# Worked solution: matching the minimum direct gap of TaNbO5 (Cm) by choice of shear strain between [100] and [010]

Here I determine the shear strain between [100] and [010] at which TaNbO5 (Cm) reaches a minimum direct gap of 3.22 eV, within 0.01 eV, by calculation with r2SCAN in VASP 6.6.1. For the calculations, I am limited to 0, +2.25, +4.5 and +6.75 %.

The first run, at 0 %, gives 3.32 eV. Starting from the extreme setting gave a value that is too high, so I move inward to +4.5 %. The result is 3.25 eV. A linear estimate from the last two runs puts the target at about +6.4 %. I use the nearest setting, +6.75 %, and obtain 3.22 eV. I am now within the tolerance of the target and stop after three runs.